**Ca3SeS2 (P-6m2): which thickness of a film with (11-20) faces gave the mean nearest-neighbour distance we were after**

We wanted to find the thickness of a film with (11-20) faces at which Ca3SeS2 (P-6m2) had a mean nearest-neighbour distance of 2.6775 Å, give or take 0.0040 Å. For that we ran r2SCAN in VASP 6.6.1. Only the settings 4, 6, 8 and 10 Å are admissible for the calculations.

The first run, at 10 Å, gave 2.7564 Å. That first run, at the outermost setting, gave a value that was too high. Nothing lay past it, so we went the other way to 8 Å, and the result was 2.7301 Å. The direction was right, but we had not gone far enough. We continued to 4 Å, which came out at 2.6781 Å. So we had hit the target within the tolerance and stopped.